# Worked example: the pressure at which Ca2ZnN2 (I4/mmm) reaches a given basal-plane lattice thermal conductivity at 300 K

Worked exercise: using PET-OMAD-S in UPET, determine the pressure for which the basal-plane lattice thermal conductivity at 300 K of Ca2ZnN2 (I4/mmm) equals 14.13 W/(m K) to within 0.50 W/(m K). Runs are available at 0, 4, 8 and 16 GPa only, so the answer must be sought among these settings.

A first calculation at 16 GPa yields 18.58 W/(m K). The opening run, at an extreme setting, gave too high a value. That leaves settings on a single side. Next is 8 GPa, with a result of 14.28 W/(m K). We are within the tolerance, so the search is complete.